Calculations with HISS in the unnamed code serve to establish the thickness of a film with (110) faces at which Ga2GeTe (I-42d) attains an ionisation energy of 5.166 eV, within 0.008 eV. The calculations used structures previously relaxed with HSE06. The available runs are restricted to the settings 4.2, 8.4, 12.6 and 16.8 Å.

Starting at 16.8 Å, the calculation returns 5.133 eV. Because the initial run was made at the extreme setting and its value was too low, the search could continue in one direction only. At 12.6 Å the value is 5.149 eV. The last step brought the result closer without reaching the target. A further step to 8.4 Å gives 5.168 eV. This lies within the tolerance, and the search is complete after three runs.